At which share of Cd replaced by Mg does In2Cd3SiO8 (Cm) have a band gap of 2.3 eV? Tolerance 0.1 eV. Runs use PBE in GPAW. Settings are limited to 0, 33.3, 66.7 and 100 %. Other values cannot be run.

Run 1, at 66.7 %, gives 1.4 eV. Value too low so far. Direction unknown, so tried 33.3 %. Got 1.1 eV. Last step made it worse. Reversed to 100 %. Value: 2.3 eV. That is within the tolerance. We stop here.